Calculations with CHGNet 0.3.0 in the chgnet package are used to find at which biaxial strain in the (100) plane the in-plane stress of WP2 (Cmc2_1) comes to 0.89 GPa, within 0.10 GPa. Runs could be performed at -1, -0.5, +0.5 and +1 % and at no other settings.

At −1 %, the first run yields −1.36 GPa.

Here the value was too low, and more stretching needs more tensile stress. The next setting chosen on that basis was +0.5 %, giving 0.35 GPa.

On a straight line through the two latest results, the target falls at about +0.97 %, and the run at +1 %, the nearest available setting, gives 0.86 GPa.

Since this is within the tolerance of the target value, the search was complete after three runs.